Finding the strain along [0001] under uniaxial stress that gives Zr2Hf2CN3 (R3m) a chosen density

The question is which strain along [0001] under uniaxial stress brings the density of Zr2Hf2CN3 (R3m) to 10.054 g/cm³, within 0.007 g/cm³. Calculations with PET-OMat-S in UPET answer it. Runs are possible only at 0, +1, +2 and +3 %.

Run one is at 0 %. It gives 10.145 g/cm³. So far the result is too high. Since stretching a crystal usually lowers its density, the next setting is +1 %. It gave 10.098 g/cm³.

Fitting a straight line to the last two points puts the target at about +1.9 %. The run at +2 %, the nearest option, gives 10.052 g/cm³. This matches the target within the tolerance. The search ends here.